Among 11 crystals that contain silicon, we look for one with a volume per atom of 13.733 Å³, within 0.200 Å³. The volume per atom is calculated for one candidate at a time with revPBE in SIESTA. To guide the choice, the table below gives the mean atomic mass of each candidate, which is known in advance.

| candidate | mean atomic mass (u) |
|---|---|
| FeRuSi4 (R-3m) | 45 |
| SiGe (zinc blende) | 50 |
| ZrSiGe2O8 (Cmmm) | 33 |
| ZnSiN2 (P3m1) | 30 |
| Pt4Si3Ge (Pm) | 117 |
| HfSi3O8 (P2/m) | 33 |
| Ni2PtRuSi4 (Pm) | 66 |
| Ni3Pd2RuSi3 (Amm2) | 64 |
| Ni4Si3Ge (R3) | 49 |
| CoNiSiGe (P2_1/m) | 55 |
| RuSi (CsCl type) | 65 |

The choice of candidates is guided by what earlier results show for crystals that contain silicon: a higher mean atomic mass usually comes with a larger volume per atom.

We start with Ni3Pd2RuSi3. Its volume per atom is 12.857 Å³. The result is below the target. Turning to a crystal with a higher mean atomic mass, we pick Ni2PtRuSi4 (66 u) and get 13.661 Å³. That result lies within the tolerance, which makes this crystal the one being sought. The search ends after two runs.